The thickness of a film with (10-10) faces is varied until the electron affinity of LiIO3 (P6_3) comes to 3.03 eV, within 0.04 eV. The runs use vdW-DF-C09 in SIESTA 5.4.2. Before these calculations, the structures had been relaxed with PBEsol. The search is limited to the settings 4.7, 9.4, 14 and 18.7 Å, since runs are possible there and nowhere else.

The search starts at 4.7 Å. The result is 1.87 eV. The result of the first run, taken at an end of the available settings, is too low. This leaves the settings on one side only. With 14 Å, the calculation gives 2.91 eV.

That step went the right way, though not far enough. A run at 18.7 Å, further in the same direction, gives 3.01 eV. This is within the tolerance, and the search ends after three runs.